Which biaxial strain in the (0001) plane gives HfMoN2 (P-3m1) a density of 11.03 g/cm³, within 0.05 g/cm³? Calculations with PBE in Quantum ESPRESSO will tell us. Our options for the calculation are -3, -1.5, 0, +1.5 and +3 %. Any answer has to be one of these.

First we try 0 %, which gives 11.40 g/cm³. We are too high at this point. The physics helps here: stretching a crystal usually lowers its density. So we move to +1.5 %, and that gives 11.16 g/cm³. From a linear estimate based on the last two runs, the target should be near +2.3 %, so the next run is at +3 %, the nearest available, giving 10.93 g/cm³. Here the target, 11.03 g/cm³, is bracketed by +1.5 % and +3 %, and there is nothing available in between. Neither result is close enough. +3 % comes nearest, at 10.93 g/cm³. Interpolating linearly, the target would sit at roughly +2.3 %.